At which biaxial strain in the (11-20) plane does the volume per atom of Mo2AlN (P6_3/mmc) reach 12.523 Å³, within 0.020 Å³? Calculations with PBEsol in VASP answer this. We can run the calculation at -1, 0, +1 and +2 % only.

The calculation at 0 % comes first. It gives 12.579 Å³. At this point the value is too high. The next setting follows from a known fact: stretching a crystal usually gives it more volume. So we take -1 %. This gives 12.516 Å³. This meets the target 12.523 Å³. No further runs are needed.